The goal is an effective electron mass of 0.716 mₑ, within 0.020 mₑ, among 10 crystals that contain mercury. We calculate candidates one by one with optB88-vdW in SIESTA 5.4.2.

Earlier calculations give the band gap for every candidate, as the following table shows.

```
candidate,structure,band gap (eV)
CdAg2HgAs2S6,P1,1.1
HgPbS2,P3m1,0.8
Zn2Cd3HgS6,P3m1,0.7
MgHg3Ge2Se8,C2,0.4
MgHgHF3,Cmcm,3.1
Mg3HgGe2Se8,C2,0.9
TiHgCO,P3m1,0.9
Li2HgSnSe3S,Cm,0.8
AgHgAsS3,Cc,1.0
Zn2HgSe2S,I-4m2,0.5
```

We choose candidates using a trend from earlier results for crystals that contain mercury: where the band gap is larger, the effective electron mass is mostly larger.

We begin with TiHgCO and obtain an effective electron mass of 0.477 mₑ.

Too low, so we pick CdAg2HgAs2S6, with a larger band gap of 1.1 eV, and get 0.467 mₑ.

The result for CdAg2HgAs2S6 moves away from the target, against the rule of thumb, so the band gap does not decide everything. We need a higher result, so we take MgHgHF3, with a larger band gap of 3.1 eV. The calculation gives 0.705 mₑ.

So this crystal is the one we look for, found after three runs.